# Finding the strain along [0001] under uniaxial stress that gives Lu2In3Co (P6_3/mmc) a target mean nearest-neighbour distance

The aim was a mean nearest-neighbour distance of 2.893 Å for Lu2In3Co (P6_3/mmc), to within 0.003 Å, by adjusting the strain along [0001] under uniaxial stress. The calculations used PBEsol in VASP. It should be said that the calculations are restricted to -1.2, 0, +1.2 and +2.4 %.

At 0 %, the calculation gives 2.852 Å. Because stretching a crystal usually moves its atoms apart, and the current value is too low, the appropriate next step is +1.2 %. The run there gives 2.871 Å. A straight line through the last two runs reaches the target at about +2.6 %. The nearest available setting is +2.4 %, which gave 2.891 Å. That is close enough to the target of 2.893 Å, and the search concludes after three runs.

The table that follows lists each of the runs described above, in the order in which they were carried out.

\begin{tabular}{lr}
\hline
strain (\%) & mean nearest-neighbour distance (Å) \\
\hline
0 & 2.852 \\
1.2 & 2.871 \\
2.4 & 2.891 \\
\hline
\end{tabular}